I need the biaxial strain in the (001) plane at which ScInCo6N2 (P4/mmm) has a net spin moment per atom of 0.487 μB, with a tolerance of 0.004 μB. To find it I ran PBEsol calculations in Quantum ESPRESSO at several settings. The settings open to me are -3, -2, -1 and 0 %. Nothing in between can be run.

The first run, at -3 %, gives 0.451 μB. I began at one end of the available settings. The value was too low, so the only settings left to try were on one side, and I continued with -2 %. It gave 0.486 μB. The result is within tolerance of the target, so no further runs are needed. Total: two runs.